### Mean nearest-neighbour distance of SiGe3O8 (R-3) as a function of biaxial strain in the (10-10) plane

Calculations with UPET at the PET-MAD-S 1.6 level are used to find the biaxial strain in the (10-10) plane at which SiGe3O8 (R-3) has a mean nearest-neighbour distance of 1.8178 Å ± 0.0010 Å. The permitted settings are -3, -2, -1 and 0 %. No other values can be requested.

Run 1: −2 %, result 1.8267 Å. Value so far: too high. Physically, stretching a crystal usually moves its atoms apart. The search therefore moves to −3 %, with the result 1.8173 Å.

That lies within the tolerance, so no further runs are made. Interpolation between runs places exactly 1.8178 Å at about −2.95 %.